The question is which of these 13 crystals that contain cadmium has a formation energy of −1.82 eV/atom, within 0.05 eV/atom. The formation energy is calculated with LDA in CP2K, one candidate at a time.

For each candidate, the mean nearest-neighbour distance from earlier calculations is as follows.

```
candidate,structure,mean nearest-neighbour distance (Å)
ZnCdSe2,P3m1,2.4718
Mg6CdTe4Se3,R3m,2.6573
CdHgS2,P-4m2,2.5150
Zn5CdAs4,P-42m,2.5104
CaZn2CdO4,P3m1,2.0252
CdAs,Pbca,2.5262
Cd4TeSe3,P4/mmm,2.7809
RbYCdN2,P-4m2,2.4432
Zn3Cd2Se2S3,R3m,2.3739
Zn2CdBr4F2,I4/mmm,2.3075
Cd5TeS4,I4/m,2.6303
ZnCdHgTe3,Imm2,2.7100
Cd6Te3Se2S,C2/m,2.8099
```

Earlier results for crystals that contain cadmium show that those with a larger mean nearest-neighbour distance mostly have a higher formation energy. That guides the choice of the next candidate.

The first candidate is Zn2CdBr4F2, with a formation energy of −1.41 eV/atom. The result is above the target, so I moved to a crystal with a smaller mean nearest-neighbour distance, namely CaZn2CdO4 at 2.0252 Å. It gives −1.79 eV/atom. With this result inside the tolerance, the search is complete after two runs.